### Which of the crystals of four elements has the wanted formation energy

The aim is to identify, among 15 crystals of four elements, a crystal with a formation energy of -2.313 eV/atom within 0.100 eV/atom, calculating the formation energy of one candidate after another with SevenNet-l3i5 in SevenNet 0.13.0.

The table below lists the mean nearest-neighbour distance for each candidate, taken from earlier calculations.

```json
[
  {"candidate": "Cd2Hg2SeS3", "structure": "P3m1", "mean nearest-neighbour distance (Å)": 2.6016},
  {"candidate": "HfTiCN", "structure": "R3m", "mean nearest-neighbour distance (Å)": 2.2090},
  {"candidate": "CsInSn2O6", "structure": "P4/mmm", "mean nearest-neighbour distance (Å)": 2.2108},
  {"candidate": "HfTa4NbSi12", "structure": "I222", "mean nearest-neighbour distance (Å)": 2.5869},
  {"candidate": "MnCoNi2B4", "structure": "Pm", "mean nearest-neighbour distance (Å)": 1.9502},
  {"candidate": "Sr2Ca2Al6O13", "structure": "Fmm2", "mean nearest-neighbour distance (Å)": 1.8926},
  {"candidate": "HfTiSn2O6", "structure": "Pmm2", "mean nearest-neighbour distance (Å)": 2.0106},
  {"candidate": "CoCuSi2As2", "structure": "R3m", "mean nearest-neighbour distance (Å)": 2.3872},
  {"candidate": "HfFeNiSi2", "structure": "Cccm", "mean nearest-neighbour distance (Å)": 2.3638},
  {"candidate": "MgHgTeSe", "structure": "R3m", "mean nearest-neighbour distance (Å)": 2.7316},
  {"candidate": "Rb2ZnCoCl6", "structure": "P-3m1", "mean nearest-neighbour distance (Å)": 2.6777},
  {"candidate": "Sr2HfSnO6", "structure": "Fm-3m", "mean nearest-neighbour distance (Å)": 2.2326},
  {"candidate": "Y3Al4GaO12", "structure": "R3", "mean nearest-neighbour distance (Å)": 1.9544},
  {"candidate": "TaNbV2P4", "structure": "Cm", "mean nearest-neighbour distance (Å)": 2.4493},
  {"candidate": "GaIn3Te3Se", "structure": "Immm", "mean nearest-neighbour distance (Å)": 2.9925}
]
```

Earlier results for crystals of four elements point to a tendency for the formation energy to be higher when the mean nearest-neighbour distance is larger, and the search makes use of this.

The crystal HfTa4NbSi12 comes first, and its formation energy turns out to be -0.507 eV/atom. As the result is too high, the search moves to a smaller mean nearest-neighbour distance and takes HfTiSn2O6 (2.0106 Å), which comes out at -2.381 eV/atom. With this the result falls inside the tolerance, which identifies the crystal that was looked for.